**Locating the biaxial strain in the (100) plane that yields a desired mean nearest-neighbour distance for Zn5HgTe6 (Cm)**

At which biaxial strain in the (100) plane does the mean nearest-neighbour distance of Zn5HgTe6 (Cm) reach 2.6174 Å, within 0.0020 Å? We answer this with r2SCAN calculations in VASP 6.6.1. The accessible settings are restricted to -3, -2, -1 and 0 %.

The first run, at 0 %, gives 2.6572 Å. -1 % is chosen next because the value is too high and stretching a crystal usually moves its atoms apart. This run gives 2.6432 Å.

Linear estimation from the two latest runs gives about -2.8 %. The nearest available setting is -3 %, which returns 2.6162 Å. The search is complete after three runs, since this value matches the target within the tolerance.